Selecting from crystals that contain zinc a crystal with a wanted mean nearest-neighbour distance

Among 13 crystals that contain zinc, we seek a mean nearest-neighbour distance of 2.70 Å, within 0.03 Å. Each trial is one PBE+D3(BJ) calculation in VASP 6.6.1.

The table below lists the mean atomic mass of each candidate, known in advance.

| candidate | mean atomic mass (u) |
|---|---|
| ZnSiS3 (R3m) | 38 |
| ZnCdTe2 (P3m1) | 108 |
| MgZnS10 (C2/m) | 34 |
| MgZn2HgTe4 (P-4m2) | 108 |
| TiZnBi2O6 (P4mm) | 63 |
| ZnPb3O4 (I4mm) | 94 |
| Zn2NCl (P3m1) | 45 |
| ZnCuO2 (P3m1) | 40 |
| ZnPO3 (R3) | 29 |
| ZnCdSeS (P3m1) | 72 |
| ZnSiPbS4 (R3m) | 61 |
| Zn2NCl (R3m) | 45 |
| ZnBr2 (R-3m) | 75 |

Guide: in earlier results for crystals that contain zinc, the mean nearest-neighbour distance is mostly larger where the mean atomic mass is higher.

First, ZnPb3O4. Its mean nearest-neighbour distance comes out as 2.14 Å. Too low, so the next pick has a higher mean atomic mass: ZnCdTe2, 108 u, giving 2.69 Å. This is the one looked for. It agrees with 2.70 Å within the tolerance.